This section records a search among 14 crystals of space group Cc that contain oxygen for one with a density of 4.3 g/cm³, with a tolerance of 0.2 g/cm³. Candidates are calculated one after another with PBEsol using Quantum ESPRESSO.

The mean atomic mass of each candidate is already known and is listed below.

```
candidate  mean atomic mass (u)
Ba2TiOF6                   45.3
PNO                        20.3
SrGa2O4                    41.6
SiGeSb2O                   72.0
AsNO                       35.0
Mg2SiGeO6                  24.5
GaAuO3                     62.9
BaGa2O4                    48.7
SiO2                       20.0
Ga2PbO4                    58.7
SbNO                       50.6
NbCuO3                     40.9
Na4FeO3                    24.5
LiAgCO3                    29.1
```

Among crystals of space group Cc that contain oxygen, a higher mean atomic mass has mostly gone with a higher density in earlier results, and the choice of candidates is guided by this. For BaGa2O4, the first candidate, the density comes out at 5.1 g/cm³. The value is too high. A crystal with a lower mean atomic mass is taken next, NbCuO3 (40.9 u), and gives 6.3 g/cm³. The result for NbCuO3 moved away from the target, against the rule of thumb, so mean atomic mass is not all that counts. The search continues. Since the result exceeds the target, SiO2 is chosen next for its lower mean atomic mass of 20.0 u. Its value is 2.2 g/cm³. Joining the last two results by a straight line gives a mean atomic mass of about 30.7 u for the target. LiAgCO3, with 29.1 u, is the closest of those remaining and gives 4.4 g/cm³. This is the crystal sought, as its value is close enough to 4.3 g/cm³.